Out of 9 crystals that contain aluminium, we want the one with a band gap of 1.8 eV, give or take 0.2 eV. Each candidate gets its own HSE06@PBE run in GPAW. We didn't relax the structures in this step. They'd been relaxed with PBEsol before. The table lists the mean atomic mass for each candidate. We have those numbers already.

| candidate | structure | mean atomic mass (u) |
|---|---|---|
| YAlO3 | P3m1 | 32.8 |
| AlGa7Sb8 | Pmm2 | 93.1 |
| BaZrAl2O6 | P2_1/m | 37.9 |
| Al3InAs2P2 | Pmm2 | 50.9 |
| Al2Ga3Sb3P2 | Imm2 | 69.0 |
| AlTlAsP | Pmm2 | 84.3 |
| Al3Ga4As7 | P1 | 63.2 |
| YAlO3 | Imma | 32.8 |
| LuYAl2O6 | Fm-3m | 41.4 |

Earlier results on crystals that contain aluminium tell us something. Mean atomic masses and band gaps mostly move in opposite directions there. A higher mean atomic mass points to a smaller band gap. That guides the search.

We start with YAlO3 (Imma). Its band gap comes out at 6.3 eV. Above target. Next is AlTlAsP, whose mean atomic mass is higher, at 84.3 u. We get 0.8 eV. A linear estimate from the last two results says: mean atomic mass near 74.9 u. The nearest candidate left is Al2Ga3Sb3P2, with 69.0 u. Result: 1.0 eV. That's below the target. We go for a lower mean atomic mass: Al3Ga4As7, with 63.2 u. Result: 1.8 eV. Good. This is the crystal we wanted.